This search looks for the biaxial strain in the (001) plane that gives HfTiB2 (P2_1/m) a mean nearest-neighbour distance of 2.1024 Å, to within 0.0010 Å. Each run is an LDA calculation in SIESTA 5.4.2. Runs can be made at -1, -0.5, 0, +0.5 and +1 % only.

The search starts at +0.5 %. This gives 2.1195 Å. The result so far was too high. Since stretching a crystal usually moves its atoms apart, the next run used -0.5 %. It gave 2.1085 Å.

By a linear estimate, the target lies at about -1.05 %. The run is made at -1 %, the nearest possible setting. It yields 2.1030 Å. The result lies within the tolerance. No further runs were needed.